For a set of 11 crystals that contain indium, the task is to find one with a formation energy of −0.561 eV/atom, within 0.040 eV/atom. Candidates are calculated one by one with RPBE in VASP. The table below lists the volume per atom of every candidate, taken from earlier calculations.

```
candidate     structure  volume per atom (Å³)
InFe2BiO6            R3                 12.62
Sc5InN6            P2/m                 12.06
Al5InP6            P31m                 22.09
InP         zinc blende                 27.22
ScInN2           P4/mmm                 12.63
Sc3In2N5         I4/mmm                 12.44
ScInN2             Pmmn                 12.58
Al2GaInSb4        P-4m2                 32.57
GaInSb2             R3m                 34.46
GaInTe2          P4/mmm                 29.83
GaInSe2          P4/mmm                 24.69
```

Earlier results for crystals that contain indium show that those with a larger volume per atom mostly have a higher formation energy. This was used to guide the choice of the next candidate.

The first calculation, for ScInN2 (Pmmn), gives −0.604 eV/atom. The value lies below the target. The next candidate, InFe2BiO6, has a larger volume per atom of 12.62 Å³ and gives −1.153 eV/atom. Against the rule of thumb, InFe2BiO6 gives a result further from the target. The volume per atom alone therefore does not decide the outcome, and the search goes on. Since the value is too low, the next candidate is GaInSe2, with a larger volume per atom of 24.69 Å³. Its result is −0.329 eV/atom. From a straight line through the last two results, the target should lie at a volume per atom of about 21.29 Å³. Al5InP6, at 22.09 Å³, is the nearest of those left and gives −0.551 eV/atom. The search stopped here, since this crystal gives the required value within the tolerance.